Adjusting pressure to reach a target entropy at 298 K in ScNi (CsCl type)

The question is at which pressure the entropy at 298 K of ScNi (CsCl type) reaches 33.5 J/(K·mol of atoms), within 0.2 J/(K·mol of atoms). We answer it with PBEsol calculations in VASP. Only the settings 0, 4, 8 and 12 GPa can be used here, so any value in between has to be judged from these runs.

A first calculation at 0 GPa returns 34.6 J/(K·mol of atoms).

Starting from an extreme setting, the first result was too high. Settings on that side are exhausted by definition, so we move inward to 4 GPa. The result there is 33.4 J/(K·mol of atoms).

That result is close enough to the target, and the search ends.